In this exercise we ask at which isotropic strain the shortest interatomic distance of Y (hcp) reaches 3.628 Å, within 0.004 Å. We answer it with PBE calculations in the unnamed plane-wave code. Keep in mind that results can be obtained for -3, -2.5, -2, -1.5, -0.5, 0, +0.5, +1, +1.5, +2, +2.5 and +3 % only, so those are the settings we can check.

As a starting point we take 0 %, which gives 3.546 Å. The current value is too low, and stretching the lattice lengthens the bonds. Both together point to +2 % as the next setting. Running it gives 3.617 Å. From the last two results, a straight line suggests about +2.31 %. So we try +2.5 %, the nearest available setting. The result is 3.635 Å. Settings +2 % and +2.5 % sit next to each other and bracket the target of 3.628 Å, but both results fall outside the tolerance. So there is no setting to report, only the closest one, +2.5 %, which gives 3.635 Å. Interpolating linearly between the two gives an estimate of about +2.31 %.